### Reaching a chosen mean nearest-neighbour distance in Ca3SbAs (Pmm2) by adjusting the biaxial strain in the (001) plane

For Ca3SbAs (Pmm2), the biaxial strain in the (001) plane giving a mean nearest-neighbour distance of 3.0334 Å within 0.0020 Å is sought through LAK calculations in VASP 6.6.1. Within this study, simulations are restricted to -1, 0, +1 and +2 %.

At 0 %, the initial calculation yields 3.0195 Å.

Because stretching a crystal usually moves its atoms apart, a result that is too low points to +1 % as the next setting. This run gives 3.0343 Å.

Reaching 3.0343 Å at +1 %, the calculation meets the target.

The interpolated setting for exactly 3.0334 Å is about +0.94 %.